## Biaxial strain in the (0001) plane needed to reach a target band gap for Si6GeSn (R3m)

Using VASP with PBE, we look for the biaxial strain in the (0001) plane at which the band gap of Si6GeSn (R3m) comes to 0.173 eV, to within 0.010 eV. At settings other than 0, +1.2, +2.4 and +3.6 %, no runs can be done.

The search begins at 0 %, with a result of 0.250 eV. With the first run at a limit of the range and its value too high, the remaining choices all lie on one side. The run at +1.2 % yields 0.227 eV. Following a straight line through the last two runs leads to about +4.0 %. At +3.6 %, nearest to that, the result is 0.000 eV.

Bracketed by +1.2 % and +3.6 %, the target calls for a run at +2.4 %, which gives 0.177 eV. The target of 0.173 eV is met within the tolerance, and the search is complete after four runs. Exactly 0.173 eV would correspond, by interpolation, to about +2.43 %.